Looking through crystals of three elements for a target volume per atom

The goal here is to find, among 13 crystals of three elements, a crystal with a volume per atom of 16.060 Å³, within 0.400 Å³. Each candidate is calculated separately with PBE in VASP 6.6.1.

Here are the candidates with their mean atomic mass, which is known in advance.

| candidate | mean atomic mass (u) |
|---|---|
| MnCdO2 (R3m) | 49.8 |
| Ho2Ga10Ni (I4/mmm) | 83.5 |
| TaAlO4 (I4_1/a) | 45.3 |
| Al2InNi (P2/m) | 56.9 |
| Hf5Mn2Bi (I4/mcm) | 151.4 |
| V2SiGe (Pmmm) | 50.6 |
| YCr4Ge2 (P4_2/mnm) | 63.2 |
| Zr3TaSi8 (C222) | 56.6 |
| Cu2TeSe (P-6m2) | 83.4 |
| HfV3C4 (C2/m) | 47.4 |
| Sc4Se3O3 (R32) | 46.5 |
| Mg2ZnO3 (Cmc2_1) | 27.0 |
| Mg5Te4S (R3m) | 66.4 |

Earlier results for crystals of three elements show that those with a higher mean atomic mass mostly have a larger volume per atom. We use this to guide the choice of the next candidate.

The search starts with MnCdO2, which gives 15.121 Å³.

The value falls short of the target, so we go to a higher mean atomic mass. For Zr3TaSi8 (mean atomic mass 56.6 u), the result is 16.076 Å³.

That is close enough to 16.060 Å³, and the search among the crystals is complete.